Sought: the strain along [100] under uniaxial stress that gives Bi2SeO2 (I4/mmm) a uniaxial stress of 1.14 GPa ± 0.20 GPa. Method: r2SCAN0. Program: the unnamed code. Calculations are available only at -1.5, -0.75, +0.75 and +1.5 %.

An initial calculation at +1.5 % gives 2.07 GPa. It is known that more stretching needs more tensile stress. As the value so far is too high, the search continued with -0.75 %. The result was -1.06 GPa. By a linear estimate from the two latest runs, the target lies at about +0.83 %. The run is made at +0.75 %, the nearest possible setting, and gives 1.04 GPa. This meets the target within the tolerance. No further runs were made.